### Candidates among films with (100) faces for a required minimum direct gap

Among 10 films with (100) faces, the one with a minimum direct gap of 1.0 eV, within 0.1 eV, was sought. The minimum direct gap was calculated for one candidate at a time with PBEsol in VASP.

The candidates are listed below together with their mean nearest-neighbour distance, as determined in earlier calculations.

```
candidate       crystal structure                    film  mean nearest-neighbour distance (Å)
Ga2In3P5(100)               I-4m2                   6.0 Å                               2.4436
Ga3As2P(100)                 Imm2                   7.9 Å                               2.3694
Sn2SeS(100)                Pmn2_1                   8.2 Å                               2.6236
TiO2(100)                       –  14 Å, O at the surface                               1.8700
HfTiO4(100)                    C2                   9.7 Å                               1.8832
Ga5As2P3(100)                  C2                  13.1 Å                               2.4030
Al5Sb3As2(100)              I-4m2                   4.2 Å                               2.5052
In2BSb3(100)                 Imm2                   8.4 Å                               2.4460
CdPbS2(100)                Pmn2_1                   5.8 Å                               2.5216
Mg2Si2SO5(100)                  –  12 Å, S at the surface                               1.7530
```

Among films with (100) faces, a larger mean nearest-neighbour distance has been found in earlier results to go mostly with a smaller minimum direct gap, and the choice of candidates was guided accordingly.

The first candidate is CdPbS2(100), whose minimum direct gap was calculated as 0.8 eV. Too low a result led to the choice of a crystal with a smaller mean nearest-neighbour distance, namely Ga2In3P5(100) (2.4436 Å), which yielded 0.8 eV. A crystal with a smaller mean nearest-neighbour distance was needed after this low value, and Ga5As2P3(100), at 2.4030 Å, was calculated, giving 1.0 eV. With this, the sought crystal was found after three runs in total.